Using UPET with PET-MAD-S 1.6, a series of runs is made to locate the strain along [001] under uniaxial stress at which the volume per atom of TiO2 (I4_1/amd) matches 11.456 Å³ to within 0.010 Å³. The available runs are restricted to -2.4, -1.2, 0, +1.2 and +2.4 %.

The search begins at 0 %, where the value is 11.345 Å³. It is known that stretching a crystal usually gives it more volume. With the present value too low, the search therefore moves to +1.2 %, which returns 11.400 Å³. A straight line through the last two runs reaches the target at about +2.4 %. The nearest available setting is +2.4 %, which gives 11.454 Å³. The result is within tolerance, which concludes the search.